## Finding the biaxial strain in its plane that gives Mo2SeS3 (single layer) a target band gap

I look for the biaxial strain in its plane that gives Mo2SeS3 (single layer) a band gap of 2.234 eV, within 0.020 eV. Method: HSE06@PBE, run in GPAW. I relaxed all crystal structures with PBEsol before these calculations. My choice is limited to 0, +0.5, +1 and +2 %.

At 0 % the result is 2.304 eV. Since the first run sat at an extreme setting and gave too high a value, only one direction is left to search. The next run used +1 %. It gave 2.189 eV.

Drawing a straight line through the last two results, I expect the target at about +0.61 %. At +0.5 %, the nearest setting, the result is 2.243 eV. This is close enough to 2.234 eV. The search ends after three runs.